The question is which pressure brings the electronic permittivity of K2BrCl (P4/mmm) to 2.48, with a tolerance of 0.01. It is answered with PBE calculations in VASP 6.6.1. Only the following settings can be computed: 0, 1.5, 3 and 4.5 GPa.

The search begins at 3 GPa, which gives 2.55.

This is above the target, and one run does not show which direction lowers it, so a second run is made at 1.5 GPa. It gives 2.48.

This meets the target: at 1.5 GPa, the result is 2.48, after two runs in total.